## Target elastic constant C11 within a set of crystals of space group P4/mmm

Among 10 crystals of space group P4/mmm, one is sought whose elastic constant C11 equals 214.66 GPa to within 10.00 GPa. Calculations with PET-OMat-S in UPET are made for a single candidate at a time.

Earlier calculations give the following values of mean nearest-neighbour distance for the candidates.

```
candidate,mean nearest-neighbour distance (Å)
BaSrTa2O6,2.208
Rb2InAuI6,3.168
Cd4Te2SeS,2.942
TiAl2Pt,2.703
YGaN2,2.332
LaZnPt2,2.858
Ru3WSi2,2.543
SrHfBi2Sb4,3.272
FeNi,2.503
Pd4SiGe,2.491
```

Earlier results for crystals of space group P4/mmm show that those with a larger mean nearest-neighbour distance mostly have a lower elastic constant C11, and this guides the choice of candidates. First to be calculated is SrHfBi2Sb4, with an elastic constant C11 of 70.91 GPa. This is too low, so a crystal with a smaller mean nearest-neighbour distance comes next: LaZnPt2, whose mean nearest-neighbour distance is 2.858 Å. It gives 109.24 GPa. With the value below the target, a candidate with a smaller mean nearest-neighbour distance is needed, and Ru3WSi2 (2.543 Å) gives 483.89 GPa. Drawing a straight line through the two latest results gives a mean nearest-neighbour distance of about 2.769 Å. TiAl2Pt, with 2.703 Å, is the nearest of those remaining and gives 177.98 GPa. No crystal meeting the requirement was identified. The results gathered so far, together with the selection rule, indicate a mean nearest-neighbour distance in the range 2.543 Å to 2.703 Å. There is no untried candidate in that range. Of the crystals examined, TiAl2Pt came nearest, at 177.98 GPa.